The target is a maximum zone-centre phonon frequency without LO shift of 458.37 cm⁻¹ for AlSe (single layer), with an accepted deviation of 0.90 cm⁻¹. The required biaxial strain in its plane is found from a series of PBEsol calculations in GPAW 26.7.0. Runs are possible at the following settings only: -2, -1, 0, +1 and +2 %.

The search is started at 0 %, where 456.83 cm⁻¹ is found. This value is below the target. Since the direction of the required change cannot be inferred from a single run, a second run is made at −2 %, which gives 465.53 cm⁻¹.

The target lies between the results at −2 % and 0 %, so the next run is made at −1 %, between these two settings. It gives 461.16 cm⁻¹. Neither −1 % nor 0 % gives a result within the tolerance, although the target of 458.37 cm⁻¹ lies between their results and no setting exists between them. The nearest result is 456.83 cm⁻¹, obtained for 0 %. By straight-line interpolation, the target would be reached at about −0.4 %.